Sought: the biaxial strain in the (0001) plane that gives MoSiC2 (P3m1) an in-plane stress of -3.159 GPa ± 0.600 GPa. Method: r2SCAN. Program: VASP 6.6.1. Calculations are available only at -1.5, -0.75, +0.75 and +1.5 %.

Run 1: +0.75 %, result 3.043 GPa. The result is too high. The next setting, -1.5 %, was taken on the side indicated by the fact that more stretching needs more tensile stress. It gave -6.599 GPa. By a linear estimate from the two latest runs, the target lies at about -0.70 %. The run is made at -0.75 %, the nearest possible setting, and gives -3.204 GPa. This is within the tolerance of the target, and the search ends.